Which of 16 crystals of space group I4mm has a maximum zone-centre phonon frequency without LO shift of 632.51 cm⁻¹, within 20.00 cm⁻¹? The candidates are calculated one by one with PET-OMat-S in UPET. The table below gives, for each candidate, the bulk modulus from earlier calculations.

\begin{tabular}{lr}
\hline
candidate & bulk modulus (GPa) \\
\hline
HfTi3CrN5 & 251 \\
AlIn2SbP2 & 56 \\
Nb2VSi5Ge & 152 \\
HfTiCrN3 & 240 \\
TiCoNiSi6 & 138 \\
CeNi2SiGe & 121 \\
CoIrRu & 247 \\
Zr2NbCN2 & 245 \\
Cu2AgAuSn2 & 80 \\
ZrHfIn6 & 75 \\
NaPtGe3 & 65 \\
Ti3CrMoN5 & 267 \\
Ni6SiS2 & 149 \\
HfPdBi & 86 \\
ZrHf2CN2 & 241 \\
Al6CuRuMo & 104 \\
\hline
\end{tabular}

The choice is guided by earlier results for crystals of space group I4mm, in which those with a higher bulk modulus mostly also have a higher maximum zone-centre phonon frequency without LO shift.

For ZrHf2CN2, the first candidate, the calculated maximum zone-centre phonon frequency without LO shift is 568.12 cm⁻¹.

The result lies below the target. Moving to a higher bulk modulus, the next candidate is Ti3CrMoN5, at 267 GPa, and it gives 629.37 cm⁻¹.

The search is complete, since this crystal meets the target, 632.51 cm⁻¹.